Value of biaxial strain in the (010) plane giving a required volume per atom for WMo3S8 (Pmm2)

The volume per atom of WMo3S8 (Pmm2) is to reach 18.349 Å³, within 0.060 Å³, by choice of the biaxial strain in the (010) plane. Runs use r2SCAN+D3(BJ) in VASP. No settings other than -1, 0, +1 and +2 % are available for runs.

The search starts at 0 %, with a result of 17.886 Å³. The value so far is too low. Since stretching a crystal usually gives it more volume, the next run uses +2 %, which gives 18.473 Å³. Between 0 % and +2 % the target is crossed. The run at +1 % gives 18.181 Å³. Between the neighbouring settings +1 % and +2 % the result passes 18.349 Å³ without either coming within the tolerance. The nearest result is 18.473 Å³, for +2 %. A straight line between the two gives the target at about +1.6 %.